Question: which biaxial strain in its plane gives In2SeS (single layer) a minimum direct gap of 2.26 eV, to within 0.01 eV? Runs with GPAW 26.7.0 at the HSE06@PBE level settle it. Prior to these runs, each structure was relaxed with PBE. We can run at 0, +0.5, +1 and +1.5 % and at no other setting.

First result: 2.34 eV, at 0 %. Since the first run was already at an end of the range and came out too high, all remaining settings lie on one side. +1 % is next and gives 2.17 eV. A linear estimate from the last two runs puts the target at about +0.47 %, so we run the closest setting, +0.5 %, and get 2.26 eV. That matches 2.26 eV within tolerance, so the search stops here, after three runs.